## Finding the strain along [110] under uniaxial stress that gives Na2Te (antifluorite) a chosen uniaxial stress

For Na2Te (antifluorite), I searched for the strain along [110] under uniaxial stress that gives a uniaxial stress of -0.52 GPa within 0.05 GPa, using calculations with PBE in CP2K. Only -1.6, -0.8, +0.8 and +1.6 % could be used as settings in my runs.

At +0.8 %, where I began, the value came out as 0.24 GPa. Because more stretching needs more tensile stress, and my value was too high, I tried -0.8 % next and obtained -0.25 GPa. A straight line through the last two runs reaches the target at about -1.68 %. The nearest setting I could use was -1.6 %, and it gave -0.49 GPa. That is close enough to the target of -0.52 GPa, and the search ended after three runs.